Finding the biaxial strain in the (001) plane at which VMo3C2 (Pc) reaches a target density

To find the biaxial strain in the (001) plane at which the density of VMo3C2 (Pc) is 8.40 g/cm³, within 0.02 g/cm³, I ran a series of calculations with PET-OMAD-S in UPET 0.3.1. Runs are possible only at -2, -1, 0, +1 and +2 %, so that is the set of settings to choose from.

The first run, at 0 %, gave 8.50 g/cm³. The value so far was too high, and since stretching a crystal usually lowers its density, the next setting had to lie on the side that corrects this. I chose +1 %, which gave 8.40 g/cm³. Since this lies within the tolerance, the search was complete after two runs.